**Searching crystals that contain selenium for a chosen density of states at the Fermi level**

Which of 11 crystals that contain selenium has a density of states at the Fermi level of 0.58 states/eV per atom, within 0.02 states/eV per atom? To find out, the density of states at the Fermi level is calculated with rev-vdW-DF2 in VASP, one candidate at a time. Earlier calculations give the mean nearest-neighbour distance of each candidate, as listed below.

| candidate | structure | mean nearest-neighbour distance (Å) |
|---|---|---|
| Ga2Ge2Se2S3 | P3m1 | 2.577 |
| Cd2Ge2Te2SeS | Pm | 2.746 |
| GeSe | NiAs type | 2.847 |
| CdGeSe2 | I4/mcm | 2.785 |
| VTeSe | P-3m1 | 2.561 |
| ReMoSe2S2 | P3m1 | 2.448 |
| TaMoSe2S2 | P3m1 | 2.487 |
| PtSe2 | CdI2 type | 2.539 |
| NbMoSe2S2 | P3m1 | 2.491 |
| TiSiSe2 | Pmm2 | 2.602 |
| Al2Ge2Se2S3 | P3m1 | 2.567 |

The search is guided by earlier results for crystals that contain selenium, in which a larger mean nearest-neighbour distance usually came with a lower density of states at the Fermi level.

The search starts with TiSiSe2, whose density of states at the Fermi level turns out to be 0.20 states/eV per atom. The value falls short, which calls for a smaller mean nearest-neighbour distance. Next comes ReMoSe2S2, with 2.448 Å, and it yields 0.57 states/eV per atom. The value lies within the tolerance, which makes this crystal the answer to the search.